This section determines the biaxial strain in the (001) plane at which the mean nearest-neighbour distance of NbFePb2O6 (P4/mmm) reaches 2.146 Å, within 0.001 Å, using MACE-MPA-0 calculations in MACE 0.3.16. Calculations are available only at the settings -1.6, -0.8, 0, +0.8 and +1.6 %.

The search begins at +1.6 %, where the result is 2.162 Å.

The value obtained so far is too high. Since stretching a crystal usually moves its atoms apart, the next run uses +0.8 %, which gives 2.158 Å.

A linear estimate from the last two results places the target near -1.60 %. The closest setting available, -1.6 %, yields 2.137 Å.

The last two runs, joined by a straight line, point to roughly -0.57 %. At -0.8 %, the closest setting that can be used, the result is 2.146 Å.

With 2.146 Å at -0.8 %, the target of 2.146 Å is reached after four runs.